Which of 10 crystals of space group R-3m reaches a volume per atom of 8.940 Å³? A deviation of up to 1.000 Å³ is accepted. The candidates are calculated one after the other, using PBEsol in the unnamed code. The mean atomic mass is available for all candidates. The table shows it.

```json
[
  {"candidate": "ZnBe6Ni", "mean atomic mass (u)": 22},
  {"candidate": "Zr3HfO8", "mean atomic mass (u)": 48},
  {"candidate": "KDyTe2", "mean atomic mass (u)": 114},
  {"candidate": "NiO", "mean atomic mass (u)": 37},
  {"candidate": "CeSnO4", "mean atomic mass (u)": 54},
  {"candidate": "InAgO2", "mean atomic mass (u)": 64},
  {"candidate": "NdSiO", "mean atomic mass (u)": 63},
  {"candidate": "CoNi2RuSi8", "mean atomic mass (u)": 42},
  {"candidate": "ZrTiC2", "mean atomic mass (u)": 41},
  {"candidate": "KGdTe2", "mean atomic mass (u)": 113}
]
```

Earlier results cover crystals of space group R-3m. Within this group, the volume per atom is mostly larger when the mean atomic mass is higher. This trend guides the next choice.

1. First, ZrTiC2 is tried. Its volume per atom is 11.323 Å³.
2. The last result is too high. A crystal with a lower mean atomic mass is next. This is NiO, with a mean atomic mass of 37 u. It gives 8.740 Å³.

This crystal is the one sought. The search ends after two runs.